For KCl (rock salt), the share of Cl replaced by I is sought at which its lattice parameter a comes to 6.38 Å, within 0.05 Å, by means of PBEsol calculations performed with CP2K 2026.2. Calculations are available only at 0, 25, 50, 75 and 100 %, so the answer can be given only in terms of these settings.

The first run, at 25 %, gives 6.53 Å. This is too high, and a single run does not show in which direction the setting should move, so a second run is made at 75 %, giving 6.90 Å. A straight line through the last two runs reaches the target at about 5 %. The nearest available setting is 0 %, which gives 6.27 Å. Since the target of 6.38 Å falls between the results at 0 % and 25 %, two adjacent settings, and neither is within the tolerance, the search concludes without a match. The nearer of the two is 0 %, which gave 6.27 Å, and a linear interpolation suggests that the target would be reached near 11 %.